Here the search runs over 13 crystals that contain iodine, seeking a maximum zone-centre phonon frequency without LO shift of 175 cm⁻¹ within 20 cm⁻¹. We compute one candidate at a time, with PET-MAD-S 1.6 in UPET 0.3.1. From earlier calculations, the candidates have these values of mean nearest-neighbour distance:

```
candidate            mean nearest-neighbour distance (Å)
CsInI4 (Cmmm)                                     3.0498
CsAsI4 (Cmmm)                                     3.0161
BaIF (half-Heusler)                               3.2842
SrMgI4 (R-3m)                                     3.0160
Pd2IN (P4_2)                                      2.0823
K2SnPbI6 (P4/mmm)                                 3.3548
LiAlPI (P6_3mc)                                   2.4045
LiNiIO6 (P312)                                    1.9097
Li3AuI4 (I4/mmm)                                  2.9335
CaAg2IN (P4/mmm)                                  2.4908
Cs2Pb2I3F3 (Pmm2)                                 2.8101
Pb2SbI (P3m1)                                     3.1818
CsRbSnI5F (Imm2)                                  2.9243
```

For crystals that contain iodine, previous results suggest that the maximum zone-centre phonon frequency without LO shift is mostly lower where the mean nearest-neighbour distance is larger. The choice is guided by this.

The first candidate is CsRbSnI5F, with a maximum zone-centre phonon frequency without LO shift of 509 cm⁻¹. That is too high, so next we take a crystal with a larger mean nearest-neighbour distance: BaIF, whose mean nearest-neighbour distance is 3.2842 Å. It gives 125 cm⁻¹. A linear estimate based on the last two results suggests a mean nearest-neighbour distance of about 3.2373 Å. We therefore calculate Pb2SbI, whose mean nearest-neighbour distance of 3.1818 Å is the nearest remaining, and find 122 cm⁻¹. Here the rule of thumb fails, since Pb2SbI moves the result away from the target. We bear in mind that the mean nearest-neighbour distance is not all that counts and continue. To bring the value up, we pick CsInI4, whose mean nearest-neighbour distance of 3.0498 Å is smaller. This yields 171 cm⁻¹. That matches 175 cm⁻¹ within the tolerance, so this crystal is the one sought, found after four runs.